This experiment searches 12 crystals of three elements for a band gap of 2.5 eV, with a tolerance of 0.1 eV. The band gap of each candidate is obtained separately with BLYP in SIESTA.

Values of mean nearest-neighbour distance from earlier calculations are given for all candidates in the table below.

| candidate | structure | mean nearest-neighbour distance (Å) |
|---|---|---|
| Sc3SnB | Pm-3m | 2.55 |
| AgNbO3 | R3c | 2.04 |
| TaMn4Al8 | I4/mmm | 2.56 |
| ZrRuC | P-62m | 2.42 |
| PdCu3N | Pm-3m | 2.14 |
| AgNbO3 | cubic perovskite | 2.18 |
| Zn5CdO6 | Cm | 2.04 |
| MgTi2O5 | Cmcm | 1.91 |
| ZrMn4Al8 | I4/mmm | 2.59 |
| LiScO2 | I4_1/amd | 2.13 |
| LiBeP | P4/nmm | 2.37 |
| PbTiO3 | Amm2 | 2.00 |

For crystals of three elements, previous results show that the band gap is mostly smaller where the mean nearest-neighbour distance is larger. The next candidate is chosen with this in mind. The calculation of AgNbO3 (R3c), as first candidate, yields 2.2 eV. Too low. Moving to a smaller mean nearest-neighbour distance, the search takes PbTiO3, whose mean nearest-neighbour distance is 2.00 Å, and obtains 2.6 eV. This crystal meets the target of 2.5 eV, which concludes the search after two runs.